# Adjusting the pressure to reach a target lattice parameter b in K2CuAs (Cmcm)

In this example, the pressure is sought at which the lattice parameter b of K2CuAs (Cmcm) reaches 7.373 Å, within 0.010 Å. The question is answered by calculations with PBE in GPAW 26.7.0. Runs are restricted to a fixed set of settings, namely 0, 1.5, 3 and 4.5 GPa.

To begin with, a calculation is made at 0 GPa. It gives 7.626 Å. The result obtained so far is too high. This can be corrected by using the fact that pressure usually shortens the lattice parameters. On that basis 3 GPa is chosen, giving 7.447 Å. By a linear estimate through the last two points, about 4.2 GPa would be needed. The run is therefore made at 4.5 GPa, the nearest available setting, and gives 7.378 Å. The difference from the target, 7.373 Å, is now within the tolerance, so the search can be ended.

For reference, every run made so far is given below, in order.

```
pressure (GPa),b (Å)
0,7.626
3,7.447
4.5,7.378
```